### Candidates among crystals that contain lead with a prescribed degree of spin polarisation near the Fermi level

To find a crystal with a degree of spin polarisation near the Fermi level of 24.6 % (tolerance 2.0 %) among 8 crystals that contain lead, we calculated candidates individually with LDA in GPAW. Each structure had been relaxed with PBE before the present calculations. Each candidate's mean atomic mass, known in advance, appears in the table below.

| candidate | mean atomic mass (u) |
|---|---|
| CoRePb2O6 (I4/m) | 75.6 |
| CaRu2PbO6 (I-42m) | 54.5 |
| SrRu2PbO6 (Imm2) | 59.3 |
| RuPbO3 (cubic perovskite) | 71.3 |
| Fe2Co4SiPb (R-3m) | 72.8 |
| HfRuPb2O6 (C2/m) | 79.0 |
| Co4GePb (P-6m2) | 85.9 |
| FePb (P2_13) | 131.5 |

Guided by earlier results for crystals that contain lead, candidates were chosen on the basis that a higher mean atomic mass mostly goes with a higher degree of spin polarisation near the Fermi level among them. With CoRePb2O6 as the first candidate, the degree of spin polarisation near the Fermi level is 37.9 %. Next, SrRu2PbO6 was chosen for its lower mean atomic mass of 59.3 u, since the previous value was too high. It yields 14.9 %. From the last two results, a straight line meets the target at a mean atomic mass of roughly 66.2 u. Among those left, RuPbO3 is nearest with 71.3 u, and its result is 2.8 %. Moving away from the target, the result of RuPbO3 shows that the mean atomic mass is not the only relevant factor. We continued with further candidates. With the value below the target, we turned to Fe2Co4SiPb, whose mean atomic mass is higher at 72.8 u, giving 23.9 %. Accordingly, this is the crystal being sought, found after four runs.